### Controlling the bulk modulus of AlOs (CsCl type) with the share of Os replaced by Ni

To find the share of Os replaced by Ni at which AlOs (CsCl type) has a bulk modulus of 236.46 GPa (within 4.00 GPa), I ran PET-OMAD-S calculations in UPET 0.3.1. We can run the calculations at 0, 25, 50, 75 and 100 % and at no other setting.

I started at 50 %, which gives 196.88 GPa. The result lies below the target, so a second point is needed to find the direction. At 75 % the value is 178.30 GPa. The direction was wrong. A run on the other side, at 25 %, gives 217.13 GPa. Linearly, the last two runs point to about 0 %. The nearest setting is 0 %, and the calculation there gives 236.72 GPa. This is close enough to 236.46 GPa, and the search ends after four runs.